We ask at which biaxial strain in the (100) plane the in-plane stress of MoSeS (C2/m) reaches 3.7 GPa within 0.5 GPa, and answer this with LDA calculations in CP2K 2026.2. We compute this quantity only at -2, -1, +1 and +2 %.

We start at +1 % and obtain 2.6 GPa.

The value so far is too low. Since more stretching needs more tensile stress, the next run uses +2 %, which gives 5.0 GPa. The search ends without a match. Setting +1 % gives the closest result, 2.6 GPa, while the target of 3.7 GPa falls between the values for +1 % and +2 %. Interpolating linearly, we estimate that the target corresponds to about +1.5 %.